Runs in VASP with LDA are used to find the biaxial strain in the (10-10) plane at which the band gap of ScInS2 (P6_3/mmc) comes to 0.378 eV, to within 0.005 eV. Before these calculations, each structure was relaxed using HSE06. The choice is restricted to -1, -0.5, 0, +0.5 and +1 %.

At +0.5 %, the first calculation gives 0.415 eV. Too high. The direction is not yet known, so a second run is made at 0 %. It gives 0.389 eV. Closer, but not there yet. Going on to -0.5 % gives 0.362 eV. The search ends without a match. -0.5 % and 0 % are neighbours among the available settings, and their results bracket 0.378 eV, yet both fall outside the tolerance. The closer one is 0 %, with 0.389 eV. Linear interpolation puts the target at about -0.20 %.